The 11 crystals that contain copper are searched for a density of 11.558 g/cm³, within 0.300 g/cm³, by calculating one candidate at a time with PET-OMat-S in UPET.

Already known for all candidates is the mean atomic mass:

```
candidate            mean atomic mass (u)
Cu2AgGe (Heusler)                      77
InCuO2 (P3m1)                          53
NiCu4AgBi2 (Pm)                       105
CdCu (CsCl type)                       88
Ti4Al4NiCu3 (Pm)                       46
LiTlCuAu (F-43m)                      118
Cu2Au (cubic Laves)                   108
VCu3Se3S (R3m)                         64
Ba2LuCu3O6 (P4/mmm)                    61
Al2Cu3Ag3 (Pmm2)                       71
ScCuSe2 (I-42d)                        67
```

In earlier results for crystals that contain copper, the density is mostly higher where the mean atomic mass is higher. Candidates are chosen accordingly.

The search starts with Ti4Al4NiCu3, whose density comes out as 5.220 g/cm³. This is too low, so a crystal with a higher mean atomic mass comes next: NiCu4AgBi2, with 105 u. It gives 10.340 g/cm³. The result is too low, so LiTlCuAu follows, with a higher mean atomic mass of 118 u. It yields 11.625 g/cm³. The value falls inside the tolerance, so the search stops with this crystal.